**Finding the biaxial strain in the (10-10) plane that gives MgZn3O4 (R3m) a chosen volume per atom**

Using rigid-ion Morse in LAMMPS 22 Jul 2025, we look for the biaxial strain in the (10-10) plane that brings the volume per atom of MgZn3O4 (R3m) to 11.67 Å³, within 0.01 Å³. We treat the settings as a discrete list: -1.5, -1, -0.5 and 0 %. A run at any value outside this list is not possible.

At 0 %, our first run yields 11.77 Å³. So far the result is too high. We know that stretching a crystal usually gives it more volume. This points us to -1 %, and the run there gives 11.67 Å³. The result matches 11.67 Å³ within the tolerance, which ends the search.